**A crystal with the wanted formation energy among crystals of space group Im-3**

The question is which of 9 crystals of space group Im-3 has a formation energy of -0.1393 eV/atom, within 0.0300 eV/atom. I calculate the formation energy with PBE in VASP, one candidate at a time. Here is the mean nearest-neighbour distance for each candidate, as known from earlier calculations.

```
candidate	mean nearest-neighbour distance (Å)
BaFe4Sb12	2.630
MgV4Mn3O12	1.996
EuOs4Sb12	2.704
LaRu4Sb12	2.690
LaRu4As12	2.514
CoAs3	2.345
LaRu4P12	2.366
CaCu3Os4O12	2.021
TaAl12	2.777
```

Among crystals of space group Im-3, a larger mean nearest-neighbour distance mostly goes with a higher formation energy, according to earlier results. That guides which candidate I try. First comes TaAl12. Its formation energy is -0.0621 eV/atom. The value is too high. Next is EuOs4Sb12, with a smaller mean nearest-neighbour distance of 2.704 Å, and it gives -0.1508 eV/atom. This meets the target -0.1393 eV/atom within the tolerance, and the search ends with this crystal.